For TiB (Pnma), we search for the biaxial strain in the (001) plane that brings the volume per atom to 10.13 Å³, within 0.03 Å³. Each run uses PET-OMAD-S in UPET. Only the settings -1.6, -0.8, 0, +0.8 and +1.6 % are available for a run, and the search stays within them.

At 0 %, the first calculation yields 10.40 Å³. At this point the value is too high. The next run uses −1.6 %, because stretching a crystal usually gives it more volume, and it gives 10.14 Å³. This lies within the tolerance, so the search stops after two runs.